Which biaxial strain in the (001) plane gives ZnCu2GeSe4 (I-4) a volume per atom of 21.48 Å³, within 0.02 Å³? Runs with PET-OMat-S+D3(BJ) in UPET settle this. Calculations can only be run at the following settings: -2.25, -1.5, -0.75 and 0 %.

Run 1 at 0 %: 21.61 Å³. At present the value is too high. It is known that stretching a crystal usually gives it more volume, so the search moves to −1.5 %. This gives 21.36 Å³.

Linearly, the target would lie at about −0.78 %. The closest setting available is −0.75 %. It gives 21.49 Å³. That lies within the tolerance, and the search is complete after three runs.